Search among 12 crystals of space group R3m for a volume per atom of 21.0 Å³, tolerance 0.7 Å³. Each candidate run separately with PBEsol in the unnamed plane-wave code.

Known mean atomic mass for each candidate:

```
candidate    mean atomic mass (u)
Al2Ga2InSb5                    92
ZnCdTeSe                       96
Al5NiRu                        42
MgO                            20
Mg2Zn3Te5                      88
In5Sb2P3                       91
TiWMoC2                        70
TaCu3Se3S                      80
Al4TeSeC2                      42
AlGa2InP4                      51
Si5Ge2Sn                       51
TaMoC2                         75
```

We pick using a trend seen before in crystals of space group R3m. Those with a higher mean atomic mass mostly have a larger volume per atom. The trend is not assumed beyond crystals of space group R3m. Run 1 is ZnCdTeSe. Its volume per atom comes out at 28.0 Å³. Too high. Next comes TiWMoC2, whose mean atomic mass is lower at 70 u. Its result is 11.4 Å³. Linear estimate: mean atomic mass near 85 u. Nearest remaining candidate is Mg2Zn3Te5, at 88 u. Got 30.0 Å³. Linear estimate for mean atomic mass: 79 u. TaCu3Se3S is closest among those left, with 80 u. Value 21.4 Å³. This crystal is the one we wanted. Search done after four runs.